This search asks which of 8 crystals of space group Pmm2 that contain iridium reaches a density of states near the Fermi level of 0.756 states/eV per atom, within 0.010 states/eV per atom. The density of states near the Fermi level is computed for a single candidate at each step, with PBE in ABINIT. Earlier work has given us the mean nearest-neighbour distance for all candidates, shown in the following table.

\begin{tabular}{lr}
\hline
candidate & mean nearest-neighbour distance (Å) \\
\hline
PtIrWMo & 2.75 \\
TaPtIrW & 2.77 \\
Co3Ir & 2.53 \\
PtIrRuW & 2.72 \\
IrMo3 & 2.73 \\
IrRu3 & 2.67 \\
NbPtIrW & 2.78 \\
Ag2AuIr & 2.82 \\
\hline
\end{tabular}

Among crystals of space group Pmm2 that contain iridium, a larger mean nearest-neighbour distance has mostly gone with a lower density of states near the Fermi level in earlier results, which helps us decide what to try. The search begins with IrMo3, which gives 1.060 states/eV per atom. Since the result is above the target, we pick a crystal with a larger mean nearest-neighbour distance, namely Ag2AuIr (2.82 Å). It gives 0.751 states/eV per atom. That matches the target of 0.756 states/eV per atom, so this is the crystal we were looking for, found after two runs.